Calculations with PBEsol in Quantum ESPRESSO are used to find, among 10 crystals of space group P3m1 that contain ruthenium, one whose Fermi velocity equals 4.16 ×10⁵ m/s within 0.05 ×10⁵ m/s. One candidate is calculated at a time. The volume per atom of each candidate is known from earlier calculations and is listed below.

```
candidate  volume per atom (Å³)
NiRh2Ru                  12.826
CuPtIrRu                 13.640
NiCuRu                   11.869
AlRhRu                   13.532
RuMoSiC                  11.812
AlCuIrRu                 13.338
CuAgIrRu                 13.947
Co2NiRu                  11.257
NiIrRu2                  12.892
NiPtRu2                  13.159
```

Among crystals of space group P3m1 that contain ruthenium, a larger volume per atom has mostly gone with a higher Fermi velocity in earlier results, and the search uses this as a guide.

NiRh2Ru is taken first. Its Fermi velocity comes out as 3.09 ×10⁵ m/s. Too low, so the search moves to a larger volume per atom. CuAgIrRu, with 13.947 Å³, gives 4.73 ×10⁵ m/s. A linear estimate from the last two results places the target near a volume per atom of 13.557 Å³. The closest remaining candidate is AlRhRu, at 13.532 Å³, which yields 3.85 ×10⁵ m/s. On a straight line through the last two points, the target corresponds to a volume per atom of approximately 13.678 Å³. The nearest remaining crystal, CuPtIrRu (13.640 Å³), gives 4.14 ×10⁵ m/s. This crystal is the one that was sought, and the search ends here.